We look for the thickness of a film with (110) faces at which ZnTe (zinc blende) has a mean nearest-neighbour distance of 2.6070 Å, within 0.0020 Å, using PET-MAD-S 1.6 in UPET. Runs are possible only at the following settings: 4.4, 6.6, 8.7 and 10.9 Å.

Starting at 6.6 Å, we get 2.5982 Å. We are below the target and cannot yet tell which way to move, so we run at 4.4 Å. The result is 2.5707 Å. Since the last step went the wrong way, we try 8.7 Å on the opposite side. It gives 2.5990 Å. The last step went the right way but not far enough, so we go further, to 10.9 Å. It gives 2.6077 Å. This meets the target of 2.6070 Å within the tolerance, so no further runs are needed. In total the search took four runs.

The table below lists every run described above, in the order in which it was made.

```
thickness (Å)	mean nearest-neighbour distance (Å)
6.6	2.5982
4.4	2.5707
8.7	2.5990
10.9	2.6077
```